At what pressure does the change in volume per atom of MgZn3S4 (Pm-3m) come to -9.400 %, within 0.300 %? To find out, we ran SevenNet-0 calculations in SevenNet 0.13.0 at several settings. The settings open to us are 2.5, 5, 7.5 and 10 GPa, and no runs are possible in between.

At 7.5 GPa, the first calculation yields -7.673 %. That is above the target. To see which way the value moves, we also ran at 2.5 GPa and obtained -2.964 %.

Fitting a straight line through the two most recent results gives about 9.3 GPa, and the nearest setting, 10 GPa, yields -9.603 %. That is close enough to the target of -9.400 %, and no further runs are needed.